# Selecting a crystal by minimum direct gap from a set of crystals of space group P3m1 that contain phosphorus

We want to find, among 8 crystals of space group P3m1 that contain phosphorus, a crystal with a minimum direct gap of 0.897 eV, allowing 0.050 eV either way. The minimum direct gap is calculated one candidate after another with PBEsol in the unnamed code. The table below lists, for each candidate, the formation energy obtained in earlier calculations.

```
candidate,formation energy (eV/atom)
AlIn2P3,-0.3092
In3AsP2,-0.1978
Al3Sb2P,-0.2026
Al3AsP2,-0.5247
Ga3AsP2,-0.3691
Al2InAs2P,-0.3700
B3SbAsP,0.0717
AlGa5As2P4,-0.2378
```

Earlier results for crystals of space group P3m1 that contain phosphorus show that formation energy and minimum direct gap mostly move in opposite directions, so that a higher formation energy tends to go with a smaller value of minimum direct gap. We use this to guide the choice among the candidates. The search opens with Ga3AsP2, whose minimum direct gap is 1.183 eV. We are above the target and therefore move to a higher formation energy. For AlIn2P3, at −0.3092 eV/atom, we find 1.166 eV. The value lies above the target, so the next candidate should have a higher formation energy. We take Al3Sb2P, with −0.2026 eV/atom, and obtain 0.311 eV. If the last two results are joined by a straight line, the target falls at a formation energy of about −0.2757 eV/atom. The remaining candidate closest to this is AlGa5As2P4, with −0.2378 eV/atom, and we find 0.881 eV. The result meets the condition, so this is the crystal sought, found after four runs.